To find the biaxial strain in the (001) plane that gives Hf5NbN6 (C2/m) a density of 12.77 g/cm³ within 0.02 g/cm³, I ran a series of PET-OMat-S calculations with UPET. I could run the calculations only at the following settings: -1.5, -0.75, 0, +0.75 and +1.5 %.

My first calculation was made at +1.5 % and gave 12.57 g/cm³. The last result was too low, and because stretching a crystal usually lowers its density, the following run used 0 %. It returned 12.78 g/cm³. This is within the tolerance, so the search ended there after two runs. Between the runs, the value of 12.77 g/cm³ would be met exactly at roughly +0.071 %.